Which of the crystals of space group R3m has the wanted shear modulus?

Task: among 16 crystals of space group R3m, find one with a shear modulus of 35.96 GPa, within 3.00 GPa. Each candidate is calculated separately with PBEsol in VASP. From earlier calculations, the volume per atom is already known for each candidate:

<table>
<tr><th>candidate</th><th>volume per atom (Å³)</th></tr>
<tr><td>TiWN</td><td>11.925</td></tr>
<tr><td>Li3NbTe3S</td><td>32.099</td></tr>
<tr><td>In7Sb2As4P</td><td>29.607</td></tr>
<tr><td>AlInSbP</td><td>27.210</td></tr>
<tr><td>Cd2SeS</td><td>26.475</td></tr>
<tr><td>ScAlO3</td><td>10.364</td></tr>
<tr><td>Mg2SeS</td><td>24.275</td></tr>
<tr><td>B2SbAs</td><td>15.793</td></tr>
<tr><td>Cd2TeS</td><td>29.271</td></tr>
<tr><td>ZnInPS</td><td>22.555</td></tr>
<tr><td>CdPbTeSe</td><td>27.606</td></tr>
<tr><td>Ge2TeSe</td><td>23.997</td></tr>
<tr><td>ZnBeTeSe</td><td>22.405</td></tr>
<tr><td>Cd2TeSe</td><td>31.162</td></tr>
<tr><td>TlSiP</td><td>24.361</td></tr>
<tr><td>Ga4InP5</td><td>21.101</td></tr>
</table>

In earlier results for crystals of space group R3m, crystals with a larger volume per atom mostly show a lower shear modulus. That is the rule used here to select candidates. The first candidate is In7Sb2As4P, with a shear modulus of 23.33 GPa. That is too low, so the next candidate should have a smaller volume per atom: AlInSbP, with 27.210 Å³. It gives 29.66 GPa. From a linear estimate based on the last two results, the target lies near a volume per atom of 24.824 Å³. We take TlSiP (24.361 Å³) and get 34.36 GPa. Here the search ends, since this is the crystal we wanted.